**Biaxial strain in the (100) plane and the strain normal to the plane of Cu2ZnSnSe4 (I-42m)**

Calculations with PBEsol in VASP were run to find the biaxial strain in the (100) plane that brings the strain normal to the plane of Cu2ZnSnSe4 (I-42m) to 1.90 %, within 0.20 %. Only the following settings are available for the runs: -1.5, -0.75, +0.75 and +1.5 %.

The first run, at -0.75 %, gives 0.97 %.

So far the value is too low. Since a crystal that is stretched in a plane usually gets thinner across it, the next setting lies on the side that corrects this, and -1.5 % gives 1.93 %.

The target of 1.90 % is met within the tolerance, and no further runs are needed.